### Selection by electron affinity within films that contain zinc

The aim of this search is to find which of 9 films that contain zinc has an electron affinity of 3.57 eV, within 0.05 eV. The electron affinity is calculated for one candidate at a time with PBEsol+D3(BJ) in SIESTA 5.4.2.

The table below records the band gap of the candidates, taken from earlier calculations.

| candidate | crystal structure | film | band gap (eV) |
|---|---|---|---|
| MgZnO2(11-20) | P3m1 | 8.2 Å | 2.24 |
| Zn3SeS2(100) | Imm2 | 9.6 Å | 2.46 |
| Zn2AsBr(11-20) | R3m | 6.1 Å | 1.63 |
| CdZnS2(11-20) | P3m1 | 7.9 Å | 2.41 |
| ZnCdO2(100) | Pmn2_1 | 6.8 Å | 0.97 |
| ZnO(10-10) | wurtzite | 11.2 Å | 1.10 |
| Mg4ZnO5(001) | Immm | 14.8 Å | 1.86 |
| ZnCdSe2(11-20) | R3m | 8.3 Å | 1.81 |
| Zn3Cd2S5(11-20) | R3m | 7.8 Å | 2.45 |

The choice among the candidates draws on earlier results for films that contain zinc, in which those with a larger band gap mostly have a smaller electron affinity.

The first candidate is MgZnO2(11-20), whose electron affinity comes out as 3.39 eV.

As the value is too low, the search moved to a smaller band gap, taking Mg4ZnO5(001) (1.86 eV). The outcome was 2.44 eV.

Contrary to the guiding tendency, Mg4ZnO5(001) led away from the target, which suggests that factors other than band gap play a part. Further candidates are examined below. As the value is too low, the search moved to a smaller band gap, taking ZnCdO2(100) (0.97 eV). The outcome was 4.73 eV.

The last result is too high, so a crystal with a larger band gap was taken next: Zn2AsBr(11-20), with a band gap of 1.63 eV. It gave 3.60 eV.

The result matches the target of 3.57 eV, so this is the crystal that was looked for.